**Finding the share of V replaced by Ti at which VWN2 (Imm2) reaches a set lattice parameter a**

I search for the share of V replaced by Ti that gives VWN2 (Imm2) a lattice parameter a of 2.8448 Å (tolerance 0.0010 Å), calculating with PBE in SIESTA 5.4.2. I can only run the calculations at 0, 33.3, 66.7 and 100 %.

I start at 66.7 %, which gives 2.8539 Å. Too high. With a single run I cannot tell the direction, so I make a second run at 33.3 %, which gives 2.8442 Å. That is inside the tolerance, and I need no further runs. Interpolating between runs places exactly 2.8448 Å near 35.4 %.